**Selecting, from crystals of space group P-3m1, a crystal of given shear modulus**

Calculations with PBEsol in GPAW 26.7.0 are used to find, among 10 crystals of space group P-3m1, a crystal with a shear modulus of 43.46 GPa, within 1.00 GPa. The candidates are treated one at a time.

Previous calculations have established the mean nearest-neighbour distance of each candidate. The table below presents these values.

| candidate | mean nearest-neighbour distance (Å) |
|---|---|
| Ca3SeO2 | 2.525 |
| SnPb2S3 | 2.906 |
| BaPb2P2 | 2.864 |
| Si2Sn | 2.452 |
| ZrTaN2 | 2.234 |
| CrAgS2 | 2.476 |
| LiGaS2 | 2.500 |
| BaLi2S2 | 2.573 |
| LiCrS2 | 2.438 |
| MnZnSe2 | 2.648 |

Among crystals of space group P-3m1, a larger mean nearest-neighbour distance has generally been found to accompany a lower shear modulus in earlier results. The selection of candidates is guided accordingly.

The calculation for ZrTaN2, taken first, gives 195.92 GPa. To lower the result, a candidate with a larger mean nearest-neighbour distance is selected, namely BaPb2P2 (2.864 Å). It yields 15.34 GPa. The result is below the target, which points to a crystal with a smaller mean nearest-neighbour distance. For MnZnSe2, with a mean nearest-neighbour distance of 2.648 Å, the value obtained is 19.37 GPa. To raise the result, a candidate with a smaller mean nearest-neighbour distance is selected, namely BaLi2S2 (2.573 Å). It yields 27.01 GPa. Linear estimation from the two latest results indicates a mean nearest-neighbour distance of about 2.412 Å. Of those remaining, LiCrS2 (2.438 Å) is the nearest, and it gives 44.19 GPa. The deviation from the target lies within the tolerance. This crystal is accordingly the one sought, found after five runs.